**Fermi velocity of Si2GeC (P-4m2) as a function of strain along [110] under uniaxial stress**

At what strain along [110] under uniaxial stress does Si2GeC (P-4m2) have a Fermi velocity of 5.370 ×10⁵ m/s, within 0.020 ×10⁵ m/s? Calculations with LDA in VASP answer this. The data cover the settings -1.6, -0.8, 0, +0.8 and +1.6 % and no others.

The search begins at 0 %, with a result of 5.208 ×10⁵ m/s. The result falls short of the target. To find the direction, a second run follows at +1.6 % and yields 4.950 ×10⁵ m/s. On a straight line through the previous two results the target falls at about -1.00 %. Running at -0.8 %, the nearest setting, gives 5.288 ×10⁵ m/s. Drawing a straight line through the two latest results puts the target near -1.38 %. At -1.6 %, the nearest setting, the result is 5.362 ×10⁵ m/s. Here the result is close enough to 5.370 ×10⁵ m/s to fall within the tolerance, which ends the search.